The aim here is to find the pressure that gives Si5Ge3 (Cmm2) a mean nearest-neighbour distance of 2.329 Å within 0.002 Å. All calculations were done with Tersoff in LAMMPS. Only 0, 2, 4 and 6 GPa can be used as settings.

A first run at 4 GPa results in 2.343 Å.

At this point the result was too high. It is known that pressure usually brings the atoms closer together, so the next run used 6 GPa and gave 2.328 Å.

This is within the tolerance of the target, so I stopped the search here.